The question was which of 13 crystals that contain tantalum had a formation energy of -2.901 eV/atom, within 0.100 eV/atom. The formation energy was calculated with LDA in VASP 6.6.1, one candidate at a time.

The mean atomic mass of each candidate was already known and is listed in the following table.

```
candidate	mean atomic mass (u)
TaMnAlNi (F-43m)	80.39
TaW5 (P2/m)	183.36
ZrTaAl2 (P4/mmm)	81.53
Ba2YTaO6 (C2/m)	64.05
TaNb3O10 (Pm)	44.26
TaCrC2 (P-6)	64.24
Ta6AlSiB4 (C2/m)	98.67
TaCrWP3 (P3m1)	84.95
Rb2TaNbO6 (P4/mmm)	54.08
HfTaNbC3 (P3m1)	81.40
TiTaAlC (P6_3mc)	66.95
TaCo3CuW (R3m)	100.86
LaYTa2O8 (P2)	59.81
```

Earlier results for crystals that contain tantalum had shown that those with a higher mean atomic mass mostly had a higher formation energy, and this guided the choice. The first candidate was TaMnAlNi, whose formation energy came out at -0.334 eV/atom. This was too high, so a crystal with a lower mean atomic mass was taken next: TaNb3O10, whose mean atomic mass was 44.26 u. It gave -2.961 eV/atom. This crystal matched the target, and the search was complete after two runs.